# Adjusting biaxial strain in its plane to reach a target maximum zone-centre phonon frequency without LO shift in GaInSe2 (single layer)

This search finds the biaxial strain in its plane that brings the maximum zone-centre phonon frequency without LO shift of GaInSe2 (single layer) to 253 cm⁻¹, with a tolerance of 2 cm⁻¹. All runs were done with PBEsol in VASP 6.6.1. Keep in mind that the calculations are available at 0, +1, +2 and +4 % and at no other settings.

At 0 %, the result is 267 cm⁻¹. Starting from an extreme setting, the first result was too high. Settings on that side are exhausted by definition, so we move inward to +2 %. The result there is 258 cm⁻¹. From a linear estimate through the last two points, the target should be reached at roughly +3.1 %. Running at the nearest setting, +4 %, gives 250 cm⁻¹. The search ends without a match. Settings +2 % and +4 % are adjacent and bracket the target of 253 cm⁻¹, yet both miss the tolerance. Of the two, +4 % comes closest with 250 cm⁻¹. Interpolating linearly between them puts the target at roughly +3.2 %.